# Finding a crystal with a target defect formation energy among point defects in crystals that contain scandium

Suppose we need a crystal with a defect formation energy of 9.6 eV, within 0.3 eV, and we have 10 point defects in crystals that contain scandium to choose from. The defect formation energy is calculated with PET-MAD-S 1.6+D3(BJ) in UPET 0.3.1, one candidate at a time.

The table below lists the outward shift of the neighbours of all candidates, taken from calculations done earlier.

```
candidate   crystal structure                                                                                         defect  mean outward shift of neighbours (Å)
Y2ScInN4                  R3m                                                            Sc-on-In antisite, cell of 32 atoms                                −0.040
Y9Sc2InN12               C2/m                                               Sc-on-Y antisite (site 2 of 4), cell of 24 atoms                                −0.075
YSc4N5                   Immm                                                      N vacancy (site 2 of 3), cell of 29 atoms                                 0.093
ScAlInN3                 P3m1  N vacancy (next to 3 In and 3 Sc), −1.5% biaxial strain in the (0001) plane, cell of 23 atoms                                −0.021
ScCu3Se3                  R-3                                                                   Sc vacancy, cell of 27 atoms                                −0.020
ScGa3C3              P6_3/mmc                                                            Ga-on-Sc antisite, cell of 56 atoms                                −0.009
ScZrAgSe4                Imma                                                                   Sc vacancy, cell of 27 atoms                                 0.004
NaScZn4As4               P2/m                              Zn-on-As antisite (next to 1 Na, 2 Sc and 4 Zn), cell of 30 atoms                                −0.015
Sc3AlGa2N6               C2/m                                                     Sc vacancy (site 2 of 2), cell of 35 atoms                                 0.105
LuY2ScO6                   R3                                               Sc-on-Y antisite (site 1 of 2), cell of 30 atoms                                −0.125
```

A helpful pattern comes from earlier results for point defects in crystals that contain scandium: when the outward shift of the neighbours is larger, the defect formation energy is mostly higher too. We use this to decide where to look.

A first calculation for the Sc-on-In antisite in Y2ScInN4 gives −4.3 eV.

That falls short of the target, so we move to a larger outward shift of the neighbours and calculate the Sc vacancy in Sc3AlGa2N6 (0.105 Å). The result is 9.4 eV.

Since this result falls within the tolerance, we have found the crystal that matches 9.6 eV, after two runs.